We require the pressure that brings the mean nearest-neighbour distance of Si4Ge2SnC3 (R3m) to 2.004 Å (tolerance 0.001 Å). Runs were made with CP2K 2026.2 at the PBE level. The settings that can be calculated are 0, 1.5, 3 and 4.5 GPa. Values in between cannot be run.

Starting at 0 GPa, the value obtained is 2.021 Å. It is known that pressure usually brings the atoms closer together. As the present value is too high, the next run uses 1.5 GPa, which returns 2.015 Å. A straight line through the last two runs reaches the target at about 4.3 GPa. The nearest available setting is 4.5 GPa, which gives 2.002 Å. The results at 1.5 GPa and 4.5 GPa straddle the target. A run at 3 GPa, in between, gives 2.008 Å. No setting meets the tolerance. The target of 2.004 Å lies between the results for 3 GPa and 4.5 GPa, which are neighbouring settings, but neither is close enough. The nearer is 4.5 GPa, at 2.002 Å. A straight line between the two results reaches the target at about 4.0 GPa.